Searching crystals that contain carbon for a given density

Goal: find, among 13 crystals that contain carbon, a crystal with a density of 11.74 g/cm³, within 0.30 g/cm³. We run r2SCAN in the unnamed plane-wave code on one candidate at a time. We start from the mean atomic mass of each candidate, which is already known:

\begin{tabular}{lr}
\hline
candidate & mean atomic mass (u) \\
\hline
TiNb2SiC4 (P3m1) & 38.73 \\
ZrHf2C2N (P3m1) & 81.04 \\
Si4SnC5 (I-4) & 29.11 \\
Sr6CSN2 (P4/mmm) & 59.78 \\
Zr3C (R-3c) & 71.42 \\
Sc6In2CN (Fm-3m) & 52.54 \\
Ge7C (P-43m) & 65.05 \\
Ti2TaC2N (P-3m1) & 52.45 \\
Mg2C3 (Pnnm) & 16.93 \\
Ta5NbC2N (P1) & 115.08 \\
HfC (rock salt) & 95.25 \\
NiSiC (half-Heusler) & 32.93 \\
TaSiC2 (P6\_3mc) & 58.26 \\
\hline
\end{tabular}

In crystals that contain carbon, the trend from earlier results is that the density is mostly higher where the mean atomic mass is higher. We'll let that guide the choice.

The first candidate is Ti2TaC2N, which gives 8.48 g/cm³. This is too low. A crystal with a higher mean atomic mass is next. This is ZrHf2C2N, with a mean atomic mass of 81.04 u. It gives 10.86 g/cm³. A straight line through the last two results puts the target at a mean atomic mass of about 91.61 u. The closest remaining candidate is HfC, at 95.25 u, and it gives 12.66 g/cm³. So here's where we ended up after three runs. Going by the results and the rule we searched with, the crystal we want should have a mean atomic mass between 81.04 u and 95.25 u. None of the candidates we haven't tried falls in that window, though. The closest we got was ZrHf2C2N, at 10.86 g/cm³.